Our goal here is a strain normal to the plane of −0.53 % for ZrHfO4 (P-4m2), within 0.10 %. We vary the biaxial strain in the (001) plane and calculate each setting with SevenNet-0+D3(BJ) in SevenNet 0.13.0. We can only run calculations at -2, -1, +1 and +2 %, so those are the settings we have to work with.

The first run, at −2 %, gives 1.06 %.
Right now we are too high. Here the physics helps: a crystal that is stretched in a plane usually gets thinner across it. That points us to +1 %, which gives −0.49 %.
Close enough: the result sits within the tolerance, so the search ends here.